Which pressure gives Cs2LiInI6 (P4/mmm) a lattice parameter c of 11.64 Å, within 0.03 Å, is determined here by calculations with PBEsol in GPAW. Runs could be performed at 0, 0.5, 1 and 2 GPa and at no other settings.

At 0 GPa, the first run yields 11.81 Å. Here the value was too high, and pressure usually shortens the lattice parameters. The next setting chosen on that basis was 0.5 GPa, giving 11.63 Å. That result is within the tolerance, and no further runs were needed.